# Search of crystals of space group P6/mmm for a specified value of elastic constant C11

The aim is to identify which of 13 crystals of space group P6/mmm has an elastic constant C11 of 510 GPa, within 10 GPa. The elastic constant C11 is calculated for one candidate at a time, using PET-OMat-S in UPET 0.3.1.

The following table gives the volume per atom of each candidate, taken from previous calculations.

\begin{tabular}{lr}
\hline
candidate & volume per atom (Å³) \\
\hline
ScFe3B2 & 10.59 \\
LuCo5 & 13.36 \\
NaLaPt10 & 18.68 \\
WO3 & 15.65 \\
NaLaCu10 & 15.20 \\
ZrCo6Si6 & 12.06 \\
LuCu5 & 14.49 \\
LiRu3Si2 & 15.74 \\
ZrCr3B2 & 11.41 \\
LaTiGa4 & 19.62 \\
Mg2MoB6 & 9.26 \\
LaOs3Sn2 & 20.36 \\
CaTiGa4 & 18.90 \\
\hline
\end{tabular}

Earlier results for crystals of space group P6/mmm show that those with a larger volume per atom mostly have a lower elastic constant C11. This relation is used to guide the choice of candidates.

Starting with WO3, the result obtained is 362 GPa. As the result is too low, a candidate with a smaller volume per atom is taken next. For ScFe3B2 (10.59 Å³), the calculation gives 304 GPa. Against the expected trend, ScFe3B2 lies further from the target than before. The volume per atom evidently does not determine the result alone, and the search proceeds. Being below the target, this result points to a crystal with a smaller volume per atom. Mg2MoB6, whose volume per atom is 9.26 Å³, gives 508 GPa. With this result the search is complete after three runs. The crystal matches 510 GPa within the tolerance.